**Finding a crystal with a required minimum direct gap among crystals that contain tungsten**

This section shows how to search a set of 9 crystals that contain tungsten for a minimum direct gap of 1.323 eV, within 0.030 eV. The minimum direct gap of each candidate is calculated in turn with rev-vdW-DF2 in VASP 6.6.1.

The table below lists the formation energy of each candidate, as known from earlier calculations.

```
candidate,formation energy (eV/atom)
W3MoTe4Se4 (Cm),-0.3293
W4Te7S (Cm),-0.1454
WMoSe4 (P-6m2),-0.6168
WMo3Te6Se2 (Cm),-0.3027
W4Te5Se3 (Pm),-0.2171
W2Mo2Te7S (Cm),-0.2429
WMoTe2Se2 (Cm),-0.3778
W3MoS8 (P-6m2),-0.9866
WMoS4 (P-3m1),-1.0041
```

It helps to know a trend seen in earlier results for crystals that contain tungsten: a higher formation energy usually comes with a smaller minimum direct gap. We rely on this trend when picking candidates.

1. We begin with W2Mo2Te7S. Its minimum direct gap comes out as 0.785 eV.
2. The result falls short of the target. Following the rule of thumb, we move to a lower formation energy and calculate WMoS4, whose formation energy is -1.0041 eV/atom. The result is 1.492 eV.
3. This is too high, so we next choose a crystal with a higher formation energy: W3MoS8, whose formation energy is -0.9866 eV/atom. It gives 1.463 eV.
4. The result lies above the target. We therefore turn to WMoSe4, which has a higher formation energy of -0.6168 eV/atom, and obtain 1.287 eV.

In summary, the search closes without a result. The results so far and the guiding rule point to a formation energy between -0.9866 eV/atom and -0.6168 eV/atom, but no untried candidate lies in that range. Across four runs, the closest value was 1.287 eV, obtained for WMoSe4.